**Finding the biaxial strain in the (0001) plane that gives LaYAl2O6 (R32) the desired volume per atom**

The search described below seeks the biaxial strain in the (0001) plane at which LaYAl2O6 (R32) has a volume per atom of 10.64 Å³, within 0.03 Å³, with every run done with PBEsol in VASP. Runs are available at -2, -1, 0, +1 and +2 % and at no other settings, which means the setting in question can only be one of these.

The first run, at -1 %, gives 10.30 Å³.

It is known that stretching a crystal usually gives it more volume. With the current value too low, this pointed the search toward +1 %, and the run there gave 10.62 Å³.

This lies within the tolerance, so the search ends here after two runs.